This entry tracks a search over thickness of a film with (111) faces for CdF2 (fluorite). The target is an electron affinity of 5.38 eV within 0.01 eV, and each run uses PBEsol in GPAW. Relaxation of the structures was done separately, with PBE, ahead of these runs. Available settings for the runs: 9.5, 12.7, 15.8 and 19 Å, and no others.

At 15.8 Å, the first calculation returns 5.42 eV. The value lies above the target. Since one run cannot tell which direction helps, a second is made at 9.5 Å, with 5.33 eV. Results at 9.5 Å and 15.8 Å fall on either side of the target, so the search moves to 12.7 Å, between them, and gets 5.38 eV. Close enough to 5.38 eV. Done after three runs.